Calculations with PBEsol in SIESTA are carried out at several settings of biaxial strain in the (001) plane in order to determine where the maximum zone-centre phonon frequency without LO shift of NaBiBr2F2 (P4mm) reaches 290 cm⁻¹, within 1 cm⁻¹. The set of admissible settings is restricted to -1, 0, +1 and +2 %.

At -1 %, the starting point, the calculation returns 298 cm⁻¹. At the extreme setting used first, the computed value is too high. The remaining settings lie on a single side, and 0 % is taken next. It gives 290 cm⁻¹. As this lies within the tolerance, the search terminates here.